## Tuning the minimum direct gap of Sc3AlInN5 (Cm) by biaxial strain in the (100) plane

Target: a minimum direct gap of 1.60 eV for Sc3AlInN5 (Cm), within 0.01 eV. The setting varied is biaxial strain in the (100) plane, and the minimum direct gap is calculated with r2SCAN using GPAW. Only the following settings can be checked: 0, +1.2, +2.4 and +3.6 %.

At 0 %, the starting point, the result is 1.82 eV. Too high at the extreme setting means every candidate left lies on one side of it. The next run uses +1.2 % and returns 1.74 eV. On a linear estimate the target lies at about +3.3 %. Running at the nearest available setting, +3.6 %, yields 1.60 eV. This lies within tolerance of the target of 1.60 eV, and the search ends after three runs.